Runs with PET-OMAD-S in UPET were made to find the pressure at which CdO (rock salt) had a mean nearest-neighbour distance of 2.339 Å, within 0.002 Å. Runs were possible only at the following settings: 0, 2, 4, 6 and 8 GPa.

At 0 GPa, the first run gave 2.349 Å.

At this point the result was too high. It is known that pressure usually brings the atoms closer together. The search therefore moved to 4 GPa, which gave 2.328 Å.

From the last two runs, a linear estimate placed the target near 1.9 GPa. The nearest available setting, 2 GPa, gave 2.338 Å.

The tolerance was met at this point, and the search ended.